**Which pressure gives BN (Fmm2) the wanted lattice parameter b**

At which pressure does BN (Fmm2) reach a lattice parameter b of 6.20 Å, to within 0.03 Å? This is settled by LDA calculations run in Quantum ESPRESSO. Of all possible settings, only 0, 1, 2, 3 and 4 GPa can be used in a run.

The search starts at 4 GPa, which gives 6.02 Å. Result too low at this point. It is known that pressure usually shortens the lattice parameters. Following that, 3 GPa was tried and gave 6.11 Å.

Fitting a straight line to the last pair of runs points to about 2.0 GPa. At 2 GPa, the nearest setting on offer, the result is 6.21 Å. 2 GPa gives 6.21 Å, which meets the target of 6.20 Å. That ends the search, after three runs.

Runs so far, in chronological order:

| pressure (GPa) | b (Å) |
|---|---|
| 4 | 6.02 |
| 3 | 6.11 |
| 2 | 6.21 |